One by one, 9 crystals that contain tellurium can be calculated with PBEsol+D3 in SIESTA 5.4.2. The question is which of them has a longitudinal speed of sound of 3.95 km/s, within 0.06 km/s.

Earlier calculations supply one number per candidate, the volume per atom:

```
candidate           volume per atom (Å³)
Mg2HgTe2Se (I-4m2)                 30.93
MgCdTe2 (R3m)                      33.38
Mg4TeS3 (P3m1)                     24.79
Cd4Te3S (Pmm2)                     30.82
MgHgTeSe (Pmm2)                    30.29
Zn4TeS3 (P3m1)                     20.61
Zn3Te2S (I-4m2)                    24.00
ZnCdTe2 (R3m)                      30.65
Zn3Te2Se (P3m1)                    26.10
```

Among crystals that contain tellurium, a larger volume per atom has mostly gone with a lower longitudinal speed of sound in earlier results, and the search uses this to pick candidates.

We begin with MgCdTe2. Its longitudinal speed of sound comes out as 3.42 km/s.

The value is below the target, so the next choice is ZnCdTe2, with a smaller volume per atom of 30.65 Å³, and it gives 3.57 km/s.

A straight-line estimate from the last two runs calls for a volume per atom of around 23.73 Å³. Next comes Zn3Te2S, the nearest remaining candidate at 24.00 Å³, which gives 4.35 km/s.

The last two results, taken along a straight line, suggest a volume per atom of about 27.41 Å³. Among the remaining candidates, Zn3Te2Se with 26.10 Å³ lies closest. Its result is 3.92 km/s.

This crystal meets the target, and the search stops here.